The question here is which of 8 films that contain arsenic has an ionisation energy of 4.838 eV, within 0.010 eV. The ionisation energy was calculated with PBE+D3(BJ) in PySCF, for one candidate at a time. We did not relax the structures again. They had already been relaxed with PBEsol.

For each candidate, the band gap is already known from earlier calculations, as listed below.

\begin{tabular}{lrrr}
\hline
candidate & crystal structure & film & band gap (eV) \\
\hline
InAs(110) & – & 9 Å, As at the surface & 0.887 \\
In2SbAs(110) & – & 9 Å, Sb at the surface & 0.653 \\
Al2B3As5(11-20) & R3m & 7.2 Å & 0.643 \\
AsP(11-20) & R3m & 5.4 Å & 0.337 \\
Al2AsP(010) & Pmc2\_1 & 20.4 Å & 1.420 \\
In2AsP(110) & – & 9 Å, P at the surface & 0.940 \\
In3SbAsP(11-20) & P3m1 & 6.5 Å & 0.409 \\
In2AsN(110) & – & 9 Å, N at the surface & 0.164 \\
\hline
\end{tabular}

Earlier results for films that contain arsenic show that those with a larger band gap mostly have a higher ionisation energy. We use this to guide the choice of candidates.

1. The first candidate is In2AsP(110), whose ionisation energy comes out as 5.202 eV.
2. Since the result is too high, we moved to a smaller band gap and calculated In3SbAsP(11-20) (0.409 eV), obtaining 4.834 eV.

This crystal is the one we were looking for, and the search ends here.